Target: a band gap of 2.8 eV ± 0.1 eV, sought among 12 crystals that contain boron. Each candidate is a separate HSE06 calculation in VASP. The calculations use structures previously relaxed with a different method, PBEsol.

The mean atomic mass of each candidate is already known and is listed below.

```
candidate  structure  mean atomic mass (u)
ScBN2          P-4m2                 20.95
AlGa2BAs4       P3m1                 59.62
AlB3P4         P-43m                 22.91
AlB4P4N          R3m                 20.81
GaB3SbAs3       Ima2                 56.08
In2BAs3         P3m1                 77.54
Al2BN3          Immm                 17.80
B6O             R-3m                 11.55
AlB3As4        P-43m                 44.89
InBSbP          Pmm2                 69.59
RbBF4           Cmcm                 28.71
B2PN           P-4m2                 16.65
```

For crystals that contain boron, earlier results link a higher mean atomic mass to a smaller band gap in most cases, so candidates were chosen with this in mind.

AlB3P4 is calculated first and gives 1.6 eV. With the result too low, the next choice is B6O, which has a lower mean atomic mass (11.55 u). The calculation gives 2.8 eV. As this is close enough to the target of 2.8 eV, no further crystals were examined.